On the shear strain between [0001] and [11-20] required for a chosen band gap in GaN (wurtzite)

This study identifies, by calculation, the shear strain between [0001] and [11-20] required for the band gap of GaN (wurtzite) to equal 2.854 eV within 0.010 eV. All runs use HSE06@PBE as implemented in GPAW. Prior to these calculations, all structures were relaxed using PBE. The search is restricted to the discrete settings 0, +1.8, +3.6 and +5.4 %.

Starting at 0 %, we obtain 2.919 eV.

The starting setting lay at the end of the available range and produced a value that was too high. Only settings on one side are thus admissible, and +3.6 %, tested next, gives 2.827 eV.

From a linear estimate through the last two points, the target should lie at roughly +2.5 %. At +1.8 %, the closest available setting, we obtain 2.883 eV.

No admissible setting is found: +1.8 % and +3.6 % are neighbouring settings whose results bracket 2.854 eV, but neither lies within the tolerance. The nearest result, 2.827 eV, is obtained with +3.6 %, and a straight line between the two results reaches the target at about +2.7 %.